The question here is which of 8 crystals that contain silicon has a minimum direct gap of 2.049 eV, within 0.090 eV. The minimum direct gap is calculated with LDA in CP2K 2026.2, one candidate at a time.

From earlier calculations, the mean nearest-neighbour distance of each candidate is already known. Here they are:

| candidate | structure | mean nearest-neighbour distance (Å) |
|---|---|---|
| SnSiO4 | Pmn2_1 | 1.84 |
| SiSe2 | P3_121 | 2.29 |
| Si3Sn | Pmn2_1 | 2.38 |
| SiGeSn2 | P2_1/m | 2.47 |
| SnSiO4 | C2 | 1.68 |
| Si7Sn3 | R3m | 2.43 |
| Si5Ge | Imm2 | 2.34 |
| Si3Ge2 | R-3m | 2.36 |

Earlier results for crystals that contain silicon show that those with a larger mean nearest-neighbour distance mostly have a smaller minimum direct gap, so I used that to guide the choice.

1. First came SnSiO4 (C2). Its minimum direct gap came out at 3.193 eV.
2. The result lies above the target. The next candidate was SiSe2, with a larger mean nearest-neighbour distance of 2.29 Å, and it gave 1.495 eV.
3. That is too low, so the next candidate has a smaller mean nearest-neighbour distance: SnSiO4 (Pmn2_1), with 1.84 Å. It gave 2.307 eV.

The short version is that the search found nothing. Its guiding rule and the values we have so far point to a mean nearest-neighbour distance between 1.84 Å and 2.29 Å for the crystal we are after. Among the candidates still untried, none has a value in that interval. Of everything we computed, SnSiO4 (Pmn2_1) was nearest, at 2.307 eV.